Finding a crystal with a set ionisation energy among single layers that contain sulfur

Which of 9 single layers that contain sulfur has an ionisation energy of 6.368 eV, within 0.020 eV? I calculate the ionisation energy one candidate at a time with r2SCAN in GPAW 26.7.0. The crystal structures were relaxed beforehand with PBE. I start from the band gaps of the candidates, which earlier calculations provide:

```
candidate	band gap (eV)
TiS2	0.3
Hf6TeSeS10	1.0
Zr2TiSe2S4	0.7
Sn2Se3S	1.1
Hf4Se5S3	1.0
Sc2Se2S	1.7
ZrHfSe2S2	0.9
GaS	2.8
Sb2Te2S	0.9
```

Guide for the choice: in earlier results for single layers that contain sulfur, crystals with a larger band gap have mostly had a higher ionisation energy.

1. The search begins with Sb2Te2S, with an ionisation energy of 5.176 eV.
2. Below the target, so the next candidate should have a larger band gap. Sc2Se2S, at 1.7 eV, gives 6.771 eV.
3. Above the target, so the next candidate should have a smaller band gap. Hf6TeSeS10, at 1.0 eV, gives 5.980 eV.
4. From a straight line through the two latest results, the target lies near a band gap of 1.3 eV. Sn2Se3S, with 1.1 eV, is closest and gives 6.376 eV.

This is the crystal I was looking for, so the search ends here.